The biaxial strain in the (001) plane that gives Mg3Cd2O5 (Immm) a chosen mean nearest-neighbour distance

For Mg3Cd2O5 (Immm), the mean nearest-neighbour distance depends on biaxial strain in the (001) plane. The aim is a value of 2.1681 Å, within 0.0020 Å. The calculations are done with PBEsol in VASP 6.6.1. The settings at which a calculation may be performed are restricted to 0, +1, +2 and +3 %.

The first result is 2.1383 Å. It comes from the run at 0 %.

So far the result was too low. It is known that stretching a crystal usually moves its atoms apart. That pointed to +1 % as the next setting. The run gave 2.1485 Å.

Draw a straight line through the last two results. It meets the target near +2.9 %. The closest setting is +3 %, which gives 2.1690 Å.

This is within the tolerance. The search ends here.